Using SIESTA and PBE+D3(BJ), we sought the biaxial strain in the (100) plane at which the volume per atom of GaInAsP (Pmm2) comes to 24.35 Å³, with a tolerance of 0.03 Å³. We can run at -1, -0.5, 0, +0.5 and +1 % and at no other setting.

Starting at 0 %, we obtain 24.53 Å³. With the value too high and given that stretching a crystal usually gives it more volume, the search continues at -1 %: 24.20 Å³. A linear estimate from the last two runs puts the target at about -0.55 %, so we run the closest setting, -0.5 %, and get 24.36 Å³. The target, 24.35 Å³, is met within tolerance, and the search ends.

The full sequence of runs is given below.

```
strain (%)  volume per atom (Å³)
0                          24.53
-1                         24.20
-0.5                       24.36
```